Calculations with PBEsol in Quantum ESPRESSO were used to find the pressure at which the band gap of ZrWO5 (I4mm) is 1.41 eV, within 0.01 eV. There are no runs outside 0, 1.5, 3, 4.5 and 6 GPa, so intermediate settings cannot be checked.

At 3 GPa the result is 1.43 eV. Above the target, and one run cannot tell which way to move. At 4.5 GPa: 1.46 eV. A straight-line estimate through the last two runs gives about 2.0 GPa. Running the nearest setting, 1.5 GPa, yields 1.40 eV. That is within the tolerance of the target, so the search stops here after three runs.

The full list of runs, in order of execution:

| pressure (GPa) | band gap (eV) |
|---|---|
| 3 | 1.43 |
| 4.5 | 1.46 |
| 1.5 | 1.40 |